## Finding the biaxial strain in its plane at which Bi2S3 (single layer) reaches a target film height

Using VASP with r2SCAN, we search for the biaxial strain in its plane that gives Bi2S3 (single layer) a film height of 6.683 Å, accepting any result within 0.010 Å of this value. Only the settings -2, -1, 0, +1 and +2 % are admissible in the runs, which means that the search proceeds over these values alone.

A first calculation at 0 % gives a value of 6.607 Å. This value is too low, and since a single run does not show which way to go, a second run is made at −2 %. It gives 6.755 Å. Drawing a straight line through the two most recent results, we estimate that the target is reached near −1.0 %. We therefore run at −1 %, the closest available setting, and obtain 6.681 Å. This lies within the tolerance around the target of 6.683 Å, so the search ends here after three runs.